### Which biaxial strain in the (0001) plane brings TiS2 (CdI2 type) to the desired minimum optical phonon frequency

The task was to determine the biaxial strain in the (0001) plane that brings the minimum optical phonon frequency of TiS2 (CdI2 type) to 142.77 cm⁻¹ within 3.00 cm⁻¹. I used PBE+D3(BJ) in VASP 6.6.1 for this. Please keep in mind that the runs are restricted to -3, 0, +1.5 and +3 %.

The first run, at 0 %, gave 165.25 cm⁻¹. This value is too high. As one run does not show which way to go, I tried +3 % next, which gave 137.19 cm⁻¹. As the runs at 0 % and +3 % lie on either side of the target, the next run was at +1.5 %, between them, giving 150.29 cm⁻¹. No setting meets the requirement. The target of 142.77 cm⁻¹ lies between the results for +1.5 % and +3 %, which are neighbouring settings, but neither result is within the tolerance. The closer of the two is +3 %, with 137.19 cm⁻¹. A straight line between the two results reaches 142.77 cm⁻¹ at about +2.4 %.